## Search over biaxial strain in the (100) plane for the band gap of Ca2SiO4 (I4/mmm)

Target: band gap of 4.307 eV for Ca2SiO4 (I4/mmm), within 0.005 eV. Setting to vary: biaxial strain in the (100) plane. Calculations with PBEsol in the unnamed plane-wave code. Settings are limited to -1, 0, +1 and +2 %. Other values cannot be run.

First calculation at 0 % gives 4.293 eV.

Too low. One run does not show which way to go. Second run at +2 %: 4.213 eV.

Wrong direction. Next: -1 %, on the other side. It gives 4.309 eV.

This meets the target of 4.307 eV. Done after three runs.